### Which of the crystals that contain magnesium has the Debye temperature we need

Goal: find, among 10 crystals that contain magnesium, a crystal whose Debye temperature is 260.8 K give or take 20.0 K. Method: MACE-MPA-0, code: MACE 0.3.16, one crystal per run. Each candidate's mean atomic mass is known in advance and given below.

```
candidate,mean atomic mass (u)
Li4MgCdO4 (C2/m),22.8
MgAs2O6 (P-42_1m),30.0
Mg2Al3GaO8 (Cm),23.4
Mg2ZnHgTe2S2 (Fmm2),79.2
Mg6Te2SeS3 (Pmm2),48.0
MgAl4CuO8 (F-43m),23.1
Mg2ZnCdO4 (R-3m),36.3
MgZnAlCuTe4 (I-4),86.3
Mg5ZnO6 (Cmmm),23.6
MgHfFe2Re2 (Pm),114.5
```

A useful guide for crystals that contain magnesium: in earlier results, a higher mean atomic mass mostly came with a lower Debye temperature. We choose candidates with this in mind.

The first candidate is MgAs2O6. Its Debye temperature comes out as 624.7 K. Above target, so we go to MgZnAlCuTe4, whose mean atomic mass is higher at 86.3 u. Result: 207.9 K. A straight line through the last two results puts the target at a mean atomic mass of about 79.2 u. Of the candidates left, Mg2ZnHgTe2S2 comes nearest (79.2 u), and it gives 203.1 K. The result for Mg2ZnHgTe2S2 moved away from the target, against the rule of thumb, so the mean atomic mass is not all that counts. We carry on with the search. To bring the value up we choose a lower mean atomic mass: Mg6Te2SeS3 has 48.0 u and gives 268.9 K. This is within the tolerance, so the search ends with this crystal after four runs.